### Finding the biaxial strain in the (0001) plane at which InAlN2 (P3m1) attains a chosen elastic constant C13

This section concerns the biaxial strain in the (0001) plane needed for the elastic constant C13 of InAlN2 (P3m1) to reach 95.89 GPa, within a tolerance of 0.60 GPa. I ran PBEsol calculations in Quantum ESPRESSO at successive settings. Calculations can be carried out only at the following settings: -1.6, -0.8, 0, +0.8 and +1.6 %.

I began at +0.8 % and obtained 93.01 GPa.

The result is too low, but one point cannot show the direction of change, so I added a run at +1.6 %. This gave 89.96 GPa.

A linear estimate from the last two runs places the target near +0.04 %. I therefore ran at 0 %, the closest setting available, and obtained 96.08 GPa.

This lies within the tolerance around the target of 95.89 GPa, so I ended the search after three runs.